The question is at which biaxial strain in the (0001) plane the mean nearest-neighbour distance of WMoS4 (P-6m2) equals 2.4070 Å, to within 0.0007 Å. It is answered by PET-OMat-S+D3(BJ) calculations carried out in UPET 0.3.1. Runs are available only at the following settings: -1, -0.5, 0, +0.5 and +1 %.

First run: setting 0 %, result 2.4023 Å. As stretching a crystal usually moves its atoms apart, a value that is too low indicates on which side to continue. The next run uses +0.5 % and yields 2.4054 Å. The last step went in the right direction but not far enough. The next run is at +1 %, further on, and gives 2.4087 Å. Since the target of 2.4070 Å lies between the results for the adjacent settings +0.5 % and +1 %, and neither is within the tolerance, the search stops here. Best result: +0.5 %, with 2.4054 Å. The straight line joining both results crosses the target at roughly +0.74 %.